Sought: one of 11 crystals of space group F-43m that contain oxygen with a density of 6.640 g/cm³, within 0.200 g/cm³. Candidates are calculated one at a time with PET-OMat-S+D3(BJ) in UPET. Known mean atomic mass of the candidates:

| candidate | mean atomic mass (u) |
|---|---|
| LaMgTlMoO6 | 56.0 |
| SrZrTiPbO6 | 53.0 |
| BaSrMnWO6 | 56.0 |
| NaLaMgMoO6 | 37.8 |
| MgZnIn4O8 | 48.4 |
| BeMoO4 | 28.2 |
| KLaMgMoO6 | 39.4 |
| KClO4 | 23.1 |
| CsClO4 | 38.7 |
| RbLaMgMoO6 | 44.1 |
| RbClO4 | 30.8 |

For crystals of space group F-43m that contain oxygen, earlier results link a higher mean atomic mass to a higher density in most cases. The choice follows this rule.

The first candidate is KClO4, with a density of 2.178 g/cm³. The result lies below the target, so MgZnIn4O8 is tried next, as its mean atomic mass is higher (48.4 u). It gives 6.183 g/cm³. The last two results, joined by a straight line, suggest a mean atomic mass of about 51.3 u. The nearest candidate still available is SrZrTiPbO6 at 53.0 u. It gives 6.667 g/cm³. Result for SrZrTiPbO6: 6.667 g/cm³. This meets the target of 6.640 g/cm³.